This entry tracks the search for the strain along [0001] under uniaxial stress that brings the mean nearest-neighbour distance of AlIn4P5 (R3m) to 2.5124 Å, within 0.0010 Å, using GFN1-xTB calculations in tblite. Runs exist for -2, -1, 0, +1 and +2 % and for no other settings.

A first calculation at 0 % comes out at 2.5232 Å.

So far the result is too high. We know that stretching a crystal usually moves its atoms apart, so the search moves to -2 %. That run gives 2.5127 Å.

With 2.5127 Å at -2 %, the target of 2.5124 Å is met after two runs.